**Setting the density of SrLa2SnO6 (P2_1/c) by adjusting the pressure**

The question here is at which pressure the density of SrLa2SnO6 (P2_1/c) reaches 6.27 g/cm³, to within 0.02 g/cm³. We answer it with PBEsol calculations in SIESTA 5.4.2. We can run calculations at 0, 1.5, 3 and 6 GPa and at no other settings.

The first run, at 0 GPa, gives 6.17 g/cm³. As pressure raises the density, and the result so far is too low, 3 GPa is tried next. It yields 6.35 g/cm³. Drawing a straight line through the last two results puts the target at roughly 1.7 GPa. We therefore run at 1.5 GPa, the closest setting available, and get 6.26 g/cm³. That is close enough to the target of 6.27 g/cm³, and the search stops after three runs.